### Adjusting the biaxial strain in the (001) plane until YNiC2 (Amm2) has the wanted mean nearest-neighbour distance

At what biaxial strain in the (001) plane does YNiC2 (Amm2) reach a mean nearest-neighbour distance of 1.825 Å, to within 0.002 Å? I run LAK calculations in VASP to answer that. I can run the calculations at -3, -2, -1 and 0 % and at no other settings.

At -1 %, the first run comes out at 1.839 Å. The value so far is too high. Since stretching a crystal usually moves its atoms apart, I move to -2 %, which gives 1.831 Å. From the last two runs, a linear estimate gives about -2.8 %. The nearest available setting is -3 %, and there I get 1.822 Å. Although 1.825 Å falls between the results for the neighbouring settings -3 % and -2 %, neither of them comes within the tolerance, so the search ends without a match. Of the two, -3 % comes closest with 1.822 Å, and interpolating linearly between them puts the target near -2.7 %.